A crystal with the wanted maximum zone-centre phonon frequency without LO shift among crystals that contain rhodium

The target was a maximum zone-centre phonon frequency without LO shift of 337.04 cm⁻¹, within 7.00 cm⁻¹. The candidates were 12 crystals that contain rhodium. I calculated one at a time, with PBEsol in the unnamed code. Here is the bulk modulus of each candidate from earlier calculations.

<table>
<tr><th>candidate</th><th>bulk modulus (GPa)</th></tr>
<tr><td>Cu2AgRh (P4/mmm)</td><td>180</td></tr>
<tr><td>Al4Ni3Rh (P4/mmm)</td><td>181</td></tr>
<tr><td>Ti2CuRh (P4/mmm)</td><td>176</td></tr>
<tr><td>ThAlRh (P-62m)</td><td>128</td></tr>
<tr><td>TaAl3Rh2 (P4mm)</td><td>180</td></tr>
<tr><td>Al3NiRhIr (P4mm)</td><td>209</td></tr>
<tr><td>PtRhRu2 (I4/mmm)</td><td>321</td></tr>
<tr><td>AgRhIr2 (P3m1)</td><td>264</td></tr>
<tr><td>Pt2RhIr (P3m1)</td><td>308</td></tr>
<tr><td>TaRh6Mo (P-6m2)</td><td>300</td></tr>
<tr><td>Al5RhW2 (P4/mmm)</td><td>173</td></tr>
<tr><td>Ta6RhIr (Pm-3)</td><td>252</td></tr>
</table>

The choice follows a trend seen for crystals that contain rhodium: where the bulk modulus is higher, the maximum zone-centre phonon frequency without LO shift is mostly lower.

PtRhRu2 came first, with a result of 223.87 cm⁻¹.

The result was below the target. So I went to a lower bulk modulus and chose Al3NiRhIr (209 GPa). That gave 418.11 cm⁻¹.

A straight line through the two latest results hits the target at a bulk modulus of about 256 GPa. The best match left is Ta6RhIr, at 252 GPa, and it gave 276.23 cm⁻¹.

I stopped the search after three runs. We were aiming at 337.04 cm⁻¹, and the crystal did not turn up. From the results and the search rule, its bulk modulus should be between 209 GPa and 252 GPa. There is no untried candidate in that range. The nearest result was for Ta6RhIr, at 276.23 cm⁻¹.